Sought is the crystal among 13 crystals that contain selenium with a minimum direct gap of 2.4 eV, within 0.1 eV. The minimum direct gap is calculated one candidate at a time with LDA in GPAW 26.7.0. Relaxation of the crystal structures had been carried out with HSE06 in advance.

The mean atomic mass, already known for each candidate, is listed below.

```
candidate       structure  mean atomic mass (u)
BeSe          zinc blende                  44.0
Zn2BeTeSe2           P3m1                  70.9
ScCuSe2              R-3m                  66.6
Ba4BiPSe             I4mm                 124.0
ZnHgPbSe3            P3m1                 118.3
CaCu2GeSe2S2           C2                  57.7
LiInCd2Se4          I-42m                  82.8
MgSe             P4_2/mnm                  51.6
MgZnPbSe3            P3m1                  89.0
BeSe            NiAs type                  44.0
MgCu2GeSe2S2           C2                  55.8
CaInAgSe3              Cm                  83.3
Ba2HfSe4           I4/mmm                 109.9
```

The choice is guided by a trend seen in earlier results for crystals that contain selenium: as the mean atomic mass rises, the minimum direct gap mostly falls.

1. A minimum direct gap of 4.1 eV is obtained for BeSe (zinc blende), the first candidate.
2. Since the value is too high, CaInAgSe3 is calculated next for its higher mean atomic mass of 83.3 u. The result is 0.2 eV.
3. A straight line through the last two results puts the target at a mean atomic mass of about 61.1 u. CaCu2GeSe2S2 comes nearest among those left (57.7 u) and gives 0.9 eV.
4. Too low. A lower mean atomic mass is chosen next, that of MgSe (51.6 u), which yields 2.4 eV.

The search among the crystals ends here, since this one fulfils the condition.